At which biaxial strain in the (0001) plane does the strain normal to the plane of C (R-3m) reach -0.31 %, within 0.07 %? I answer this with rev-vdW-DF2 calculations in Quantum ESPRESSO. Runs are available at -2.4, -1.2, +1.2 and +2.4 % and at no other settings.

I start at +2.4 % and obtain 0.65 %. My first run used the setting at one end of the range, and its result came out too high. That leaves only settings on one side, so I ran +1.2 % next, which gives 0.34 %.

From a straight line through the last two points, the target lies at roughly -1.3 %. I use -1.2 % and get -0.31 %. The value is close enough to -0.31 %, so I end the search after three runs.